Adjusting the in-plane stress of AlCo2CuO4 (C2/m) by varying the biaxial strain in the (001) plane

A search was made for the biaxial strain in the (001) plane at which the in-plane stress of AlCo2CuO4 (C2/m) equals 3.06 GPa to within 0.70 GPa, using PET-OMat-S as implemented in UPET 0.3.1. Only the settings -2, -1, +1 and +2 % can be examined, as the runs are restricted to these values.

At -1 %, the initial run yields -3.62 GPa. Because more stretching needs more tensile stress, a result that is too low points to the side of the range where +1 % lies, and the run at that setting gave 3.49 GPa. This lies within the tolerance, and the search ended there. By interpolation, the value would equal 3.06 GPa precisely at approximately +0.88 %.